### Which of the crystals of space group Pmm2 that contain nitrogen has the wanted density?

Task: among 15 crystals of space group Pmm2 that contain nitrogen, find one with a density of 10.84 g/cm³, within 0.30 g/cm³. Each candidate is calculated separately with SevenNet-l3i5 in SevenNet.

Known in advance is the mean atomic mass of each candidate, as listed here:

| candidate | mean atomic mass (u) |
|---|---|
| TaVN2 | 64.98 |
| NbWCN | 75.69 |
| Sc2AlInN4 | 35.97 |
| VMoN2 | 43.73 |
| Zr2HfAlN4 | 55.49 |
| VWN2 | 65.70 |
| TiMoN2 | 42.96 |
| AlGaPN | 35.42 |
| ZrTaNb2N4 | 64.25 |
| Ga4AsN3 | 49.48 |
| RuWCN | 77.73 |
| NbVN2 | 42.97 |
| ScInN2 | 46.95 |
| NbMoCN | 53.72 |
| Zr2HfVN4 | 58.49 |

Earlier results for crystals of space group Pmm2 that contain nitrogen show that those with a higher mean atomic mass mostly have a higher density, and this guides the choice. The search begins with VMoN2, whose density is 7.66 g/cm³. With the value below the target, Zr2HfVN4 is chosen for its higher mean atomic mass of 58.49 u. It yields 8.55 g/cm³. Since the result is too low, we pick a crystal with a higher mean atomic mass, namely VWN2 (65.70 u), and get 11.28 g/cm³. Drawing a straight line through the last two results gives a mean atomic mass of about 64.54 u. The closest remaining candidate is ZrTaNb2N4, at 64.25 u, which gives 9.56 g/cm³. Too low. A higher mean atomic mass is needed, so TaVN2 (64.98 u) is next, giving 10.80 g/cm³. This crystal matches the target of 10.84 g/cm³ within the tolerance, so it is the one we were looking for.